## Search over biaxial strain in the (010) plane for a target mean nearest-neighbour distance in NbVW2S8 (Pmm2)

At which biaxial strain in the (010) plane does the mean nearest-neighbour distance of NbVW2S8 (Pmm2) come to 2.399 Å, within 0.001 Å? PBE+D3(BJ) calculations in the unnamed plane-wave code were used to find out. The available runs covered -1.6, -0.8, 0, +0.8 and +1.6 %, and nothing in between or beyond.

The starting point was 0 %. The result was 2.393 Å. It was known that stretching a crystal usually moves its atoms apart. As the current value was too low, the search moved to +1.6 %, which gave 2.406 Å.

A straight line through the last two runs reached the target at about +0.74 %. The nearest available setting was +0.8 %, which gave 2.399 Å. This was within the tolerance, and the search ended after three runs.